At what biaxial strain in the (001) plane does the mean nearest-neighbour distance of FePt3 (P4/mmm) reach 2.7050 Å, within 0.0006 Å? Calculations with MEAM in LAMMPS 22 Jul 2025 answer this. The choice of setting is limited to 0, +0.75, +1.5 and +2.25 %.

At 0 %, the first result is 2.7181 Å.

The first run sat at the edge of the available settings. It came out too high. Settings on only one side are left to try. The run with +0.75 % gives 2.7139 Å.

By a straight line through the last two results, the target lies at about +2.34 %. +2.25 % is the nearest setting that can be used. It gives 2.7054 Å.

This is within the tolerance of the target. The search ends.